# Finding the strain along [001] under uniaxial stress that gives Si2GeSn (P-4m2) a chosen mean nearest-neighbour distance

The question here is at which strain along [001] under uniaxial stress the mean nearest-neighbour distance of Si2GeSn (P-4m2) reaches 2.4656 Å, within 0.0004 Å. I answered it with r2SCAN calculations in VASP. Results can be computed for -3, -2, -1 and 0 %, but not for any other setting.

A first run is made at 0 %. It gives 2.4738 Å.

So far the result is too high. Since stretching a crystal usually moves its atoms apart, the next setting should be -1 %. The run with -1 % gives 2.4708 Å.

The last two runs define a straight line. This line reaches the target at roughly -2.7 %. The run at the nearest setting, -3 %, gives 2.4655 Å.

This result is within the tolerance of the target. The search ends here.

The table below lists all runs described above, in the order they were made.

| strain (%) | mean nearest-neighbour distance (Å) |
|---|---|
| 0 | 2.4738 |
| -1 | 2.4708 |
| -3 | 2.4655 |